Thickness of a film with (010) faces and the density of states near the Fermi level of TaNbAl6 (C2/m)

The task is to find the thickness of a film with (010) faces at which TaNbAl6 (C2/m) has a density of states near the Fermi level of 1.0 states/eV per atom, to within 0.1 states/eV per atom. Calculations with PBEsol, run in the unnamed plane-wave code, are used for this. For this question, the available settings are 3.8, 5.7, 7.7 and 9.6 Å only.

Starting at 5.7 Å, the calculation gives 0.7 states/eV per atom. This is too low. One run does not show which direction to take, so a second run is made at 9.6 Å, giving 0.4 states/eV per atom.

The value moved away from the target, so the direction is reversed. At 3.8 Å the result is 1.0 states/eV per atom. The target is reached within the tolerance after three runs, and the search ends here.